### Looking for a target band gap among crystals of space group Amm2

Goal: among 15 crystals of space group Amm2, find one whose band gap is 2.015 eV, allowing 0.100 eV either way. We run G0W0@PBE in VASP 6.6.1 for one candidate at a time. The structures used here come from an earlier relaxation with PBEsol. We already have the mean atomic mass for each candidate, so we list it here:

```
candidate   mean atomic mass (u)
Mg3CdO4                     31.2
BaCaTi2O6                   36.9
ZrTiPb2S6                   74.6
In4AsP3                     78.4
CaZr2PbO6                   52.6
TaSbO5                      54.7
HfTiPb2O6                   73.7
TiSnPb2O6                   67.7
AlIn3P4                     61.9
Ba2ZrTiO6                   51.0
CaTiO3                      27.2
Ga2In2AsP3                  67.1
Al2Ga2AsP3                  45.2
Hf3SnO8                     65.2
BaNa3Sr2P3                  52.7
```

Among crystals of space group Amm2, a higher mean atomic mass has mostly gone together with a smaller band gap in earlier results, which helps guide the choice here.

The first candidate, AlIn3P4, gives 1.762 eV.

To bring the value up, we choose a crystal with a lower mean atomic mass, namely BaNa3Sr2P3 (52.7 u). The result is 2.053 eV.

This crystal meets the target of 2.015 eV within the tolerance, and the search ends.